Calculations with r2SCAN in the unnamed plane-wave code are used to find, among 9 films that contain silicon, a crystal with a work function of 4.458 eV, within 0.050 eV. The candidates are treated one at a time. Values of the mean nearest-neighbour distance, obtained in earlier calculations, are available for all candidates and are given below.

```
candidate        crystal structure                     film  mean nearest-neighbour distance (Å)
ZrTiSi2(010)                Pmn2_1                    6.8 Å                                 2.49
Co2NiSi6(11-20)              P-3m1                    5.6 Å                                 2.28
HfNi2Si2(100)               I4/mmm                    3.7 Å                                 2.31
Co2CuAgSi4(010)                  –  11 Å, Ag at the surface                                 2.30
ThCu2Si2(100)               P4/nmm                    8.2 Å                                 2.50
Ni4PdSi2Ge(100)                  –   9 Å, Pd at the surface                                 2.30
TiSi(010)                     Pnma                    3.6 Å                                 2.47
NiPtSi2(010)                Pmc2_1                    5.9 Å                                 2.30
CoNiSiGe(010)               Pmc2_1                   11.6 Å                                 2.26
```

Earlier results for films that contain silicon show that those with a larger mean nearest-neighbour distance mostly have a smaller work function. This tendency guides the choice of candidates here.

The calculation for Co2NiSi6(11-20), taken first, gives 4.919 eV. This value is too high, so a crystal with a larger mean nearest-neighbour distance is considered next: HfNi2Si2(100), whose mean nearest-neighbour distance is 2.31 Å. It gives 4.478 eV. With this result, the crystal sought has been found, the target of 4.458 eV having been met after two runs.